The question is at which strain along [1-100] under uniaxial stress the minimum direct gap of Al2O3 (R-3c) reaches 6.96 eV, within 0.02 eV. Calculations with r2SCAN in the unnamed plane-wave code are used to answer it. Only the settings -1.5, 0, +1.5 and +3 % were available for the calculations.

Starting at +3 %, the calculation yielded 6.78 eV. Since the first run already sat at the end of the range and fell short of the target, the only settings left to test are on the opposite side. Setting 0 % was taken next and gave 7.14 eV.

A linear estimate from the last two results places the target near +1.5 %. The run at +1.5 %, the closest setting available, gave 6.96 eV. This result falls within the accepted tolerance around the target of 6.96 eV. No further setting was tested.